### Biaxial strain in the (010) plane as a control on the volume per atom of WAs2 (C2/m)

To determine the biaxial strain in the (010) plane that gives WAs2 (C2/m) a volume per atom of 17.066 Å³ (within 0.020 Å³), I performed calculations with PET-OMat-S in UPET 0.3.1. The available data are limited to the settings -2.4, -1.6, -0.8 and 0 %.

The first run, at 0 %, gives 17.357 Å³. It is known that stretching a crystal usually gives it more volume. With the current value too high, this points me towards −0.8 %, where the result is 17.214 Å³.

A linear estimate from the last two results places the target near −1.63 %. I therefore ran at −1.6 %, the closest setting available, which gives 17.079 Å³. This lies within the tolerance of the target, so I end the search here, after three runs.